Finding the share of S replaced by Se at which BiSCl (Pnma) reaches a target volume per atom

We look for the share of S replaced by Se at which BiSCl (Pnma) has a volume per atom of 27.485 Å³. A difference of 0.100 Å³ is allowed. The runs use PET-OMat-S+D3(BJ) in UPET. We can only run the calculation at 0, 25, 50, 75 and 100 %. No other settings are available.

At 25 %, the first run gives 25.943 Å³.

This lies below the target. A second run at 75 % shows the direction. It gives 27.107 Å³.

A linear estimate puts the target at about 91 %. We choose the nearest setting, 100 %. The run gives 27.470 Å³.

This meets the target. The search is over after three runs.